For InF3 (ReO3 type), the question is which biaxial strain in the (001) plane brings the minimum direct gap to 8.625 eV within 0.020 eV. Calculations with G0W0@PBE in VASP were used to find out. All structures had first been relaxed with r2SCAN, and these relaxed structures were then used for the calculations. For this part of the report, the only settings that could be modelled were -3.6, -2.4, -1.2 and 0 %.

The search began with a run at 0 %, giving 8.159 eV. The first run used the setting at one end of the available range, and the value it gave was too low. This meant that only the settings on one side of it were left to try, so the next run used −2.4 %, which gave 8.475 eV. A linear estimate based on the last two runs gives about −3.5 %. The nearest available setting is −3.6 %, and there the result is 8.616 eV. As this falls within the tolerance, no further runs were needed.